Using SevenNet 0.13.0 with SevenNet-0, we looked for the biaxial strain in the (001) plane at which Sc2Al3Mo4C3 (Cmcm) attains a density of 5.665 g/cm³, accepting results within 0.006 g/cm³. Runs are available at -1.6, -0.8, 0, +0.8 and +1.6 % and at no other settings.

The first run, at +0.8 %, gives 5.650 g/cm³. The value so far is too low. Since stretching a crystal usually lowers its density, the next run moved to 0 %, which gave 5.681 g/cm³. None of the settings gives a result within the tolerance. The target, 5.665 g/cm³, falls between the results for 0 % and +0.8 %, which sit next to each other in the list. Of these, +0.8 % comes closer, with 5.650 g/cm³, while a straight-line estimate between the two gives about +0.41 %.